We look for the pressure that brings the volume per atom of Al2Ga2SbAs3 (Fmm2) to 23.093 Å³, allowing a tolerance of 0.060 Å³. The calculations use PBEsol in VASP. Calculations are available only at 0, 1, 2, 3 and 4 GPa, so the answer has to be one of these settings.

The first run, at 0 GPa, gives 24.244 Å³.

1 GPa is the next choice: the value is too high, and pressure lowers the volume per atom. It yields 23.891 Å³.

From a straight line through the two latest points, the target should lie at roughly 3.3 GPa. A run at 3 GPa, the nearest setting to this, yields 23.255 Å³.

The last step went the right way but not far enough, so we move on to 4 GPa. It gives 22.968 Å³.

So the search ends without a match. Between 3 GPa and 4 GPa the result passes through 23.093 Å³, but neither setting lands within the tolerance. The nearer is 4 GPa (22.968 Å³). Interpolating linearly, the target would be met at about 3.6 GPa.